# Screening crystals of space group R3 for a chosen mean nearest-neighbour distance

I go through 12 crystals of space group R3 one by one, calculating the mean nearest-neighbour distance with MACE-MPA-0+D3(BJ) in MACE 0.3.16, until one is within 0.020 Å of 2.368 Å. I already have the mean atomic mass for each of them:

| candidate | mean atomic mass (u) |
|---|---|
| LuAlGa2S6 | 53.38 |
| MgTiCdSnO6 | 39.93 |
| HfZn2GeO6 | 47.79 |
| ZrCdAu6S6 | 112.70 |
| YAl2GaO6 | 30.86 |
| MgZnSiSnO6 | 33.25 |
| AlIn3O6 | 46.74 |
| CaCdSn2O6 | 48.59 |
| Sc2AlBiO6 | 42.19 |
| YSc3O6 | 31.98 |
| MgZnGeSnO6 | 37.70 |
| HfZnCdGeO6 | 52.49 |

Earlier results for crystals of space group R3 show that those with a higher mean atomic mass mostly have a larger mean nearest-neighbour distance. I use this to choose the next candidate. I begin with AlIn3O6 and get 1.999 Å. Too low. I switch to a higher mean atomic mass, choosing ZrCdAu6S6 at 112.70 u: 2.404 Å. Since the value is too high, I pick LuAlGa2S6, whose mean atomic mass is lower at 53.38 u. Result: 2.375 Å. This is the crystal sought. Search finished after three runs.